We are given 12 crystals that contain lithium and need one with a transverse speed of sound of 3.61 km/s, to within 0.05 km/s. Candidates are calculated one by one using PBE+D3(BJ) in CP2K. Already available for each candidate is its mean atomic mass, as listed here.

| candidate | structure | mean atomic mass (u) |
|---|---|---|
| K3LiI4 | Pm-3m | 79.0 |
| LiIn2CuTe4 | I-4 | 101.3 |
| LiMgSn | half-Heusler | 50.0 |
| LiAgS | half-Heusler | 49.0 |
| LiPb | CsCl type | 107.1 |
| KLi3I4 | Pm-3m | 70.9 |
| LiAgTe | half-Heusler | 80.8 |
| Ca2LiIn | Heusler | 50.5 |
| LiAlAg2 | Heusler | 62.4 |
| Li3Ag | P6_3/mmc | 32.2 |
| LiCl | rock salt | 21.2 |
| Li3SI | R3 | 36.0 |

Here we rely on earlier results for crystals that contain lithium, in which a higher mean atomic mass mostly goes together with a lower transverse speed of sound.

The first candidate is LiAlAg2, whose transverse speed of sound comes out as 2.43 km/s. Too low, then. Next is LiCl, whose mean atomic mass of 21.2 u is lower, and it yields 3.59 km/s. Here we have found the crystal in question, and no further run is needed.